# Choice of biaxial strain in the (001) plane for a set volume per atom of GaCuTe2 (I-42d)

Which biaxial strain in the (001) plane gives GaCuTe2 (I-42d) a volume per atom of 27.9 Å³? The tolerance is 0.1 Å³. Runs with PBE in VASP 6.6.1 settle this. Each run must use one of the settings -1.6, -0.8, 0, +0.8 and +1.6 %.

A first calculation at 0 % yields 28.3 Å³.

The value so far is too high. It is known that stretching a crystal usually gives it more volume. The next setting is chosen on the side this points to. That setting is -0.8 %. It gives 28.1 Å³.

A straight line through the last two runs reaches the target at about -1.60 %. The nearest available setting is -1.6 %. It gives 27.9 Å³.

The result matches the target of 27.9 Å³ within the tolerance. The search stops after three runs.

Every run is listed in the table that follows. The rows keep the order in which the runs were made.

| strain (%) | volume per atom (Å³) |
|---|---|
| 0 | 28.3 |
| -0.8 | 28.1 |
| -1.6 | 27.9 |